The question here is which of 12 crystals that contain oxygen has a density of 5.170 g/cm³, within 0.100 g/cm³. We calculate the density one candidate at a time, with PBEsol in GPAW.

For every candidate the mean atomic mass is known in advance, as shown here.

\begin{tabular}{lrr}
\hline
candidate & structure & mean atomic mass (u) \\
\hline
MnCd2O4 & I4/mmm & 49 \\
ZrTiO4 & Pc & 34 \\
ScIn2Cu3O6 & C2/m & 47 \\
YScTa2O8 & P2 & 52 \\
BaSn2PbO6 & Fm-3m & 68 \\
RbTiAgO3 & C2/c & 48 \\
NaZr2BiO6 & P4/mmm & 51 \\
HfO & rock salt & 97 \\
Sr2ZrSnO6 & Fm-3m & 48 \\
ZrHfSi2O8 & Imm2 & 38 \\
Sr3WO6 & R-3 & 54 \\
Sn3CO8 & Cmmm & 41 \\
\hline
\end{tabular}

For crystals that contain oxygen, earlier calculations suggest that mean atomic mass and density tend to rise together. The choice of the next candidate follows this trend.

1. We start with HfO, which gives 13.896 g/cm³.
2. Above target. Going to a lower mean atomic mass, we calculate ZrHfSi2O8 (38 u) and get 6.110 g/cm³.
3. That is too high, so we move to a crystal with a lower mean atomic mass: ZrTiO4, at 34 u. It gives 5.202 g/cm³.

This is the crystal we were looking for, and the search ends here.